### A crystal with a chosen band gap on the k-point mesh among crystals of space group I-4m2 that contain oxygen

I ask which of 13 crystals of space group I-4m2 that contain oxygen has a band gap on the k-point mesh of 2.64 eV, within 0.10 eV, and calculate the band gap on the k-point mesh for one candidate at a time with r2SCAN in VASP. The structures used here had been relaxed beforehand with PBE+U, not with the method of the calculations themselves. Zero stands for any gap under 0.1 eV.

The table below gives the known mean atomic mass of all candidates.

| candidate | mean atomic mass (u) |
|---|---|
| TiMn4SnO8 | 36.7 |
| LuV2SbO8 | 43.9 |
| Ho2VPO8 | 45.0 |
| TiFe4SnO8 | 37.0 |
| MgFeCo4O8 | 31.7 |
| Sr4Mn6WO16 | 41.5 |
| Cr4FePbO8 | 42.8 |
| La2Ti3CoO10 | 40.0 |
| MgV4FeO8 | 29.4 |
| SmV2BiO8 | 49.1 |
| V4FeCoO8 | 31.9 |
| LaV2BiO8 | 48.1 |
| MnZnCr4O8 | 32.6 |

In earlier results for crystals of space group I-4m2 that contain oxygen, crystals with a higher mean atomic mass mostly had a larger band gap on the k-point mesh. I rely on this when picking the next candidate. A first calculation, for V4FeCoO8, gives a band gap on the k-point mesh of 0.00 eV. Since the result lies below the target, I choose a candidate with a higher mean atomic mass. It is Ho2VPO8 (45.0 u), and the result is 3.11 eV. A linear estimate from the last two results places the target near a mean atomic mass of 43.0 u. The closest remaining candidate is Cr4FePbO8 (42.8 u). It gives 0.00 eV. On a straight line through the last two results the target lies at a mean atomic mass of about 44.7 u, so I go to LuV2SbO8, which comes nearest among the rest at 43.9 u. It yields 2.20 eV. The search ends without a match. From the results so far and the rule that guided the search, the wanted crystal should have a mean atomic mass between 43.9 u and 45.0 u, but none of the untried candidates falls in that range. The closest result was that of LuV2SbO8, at 2.20 eV.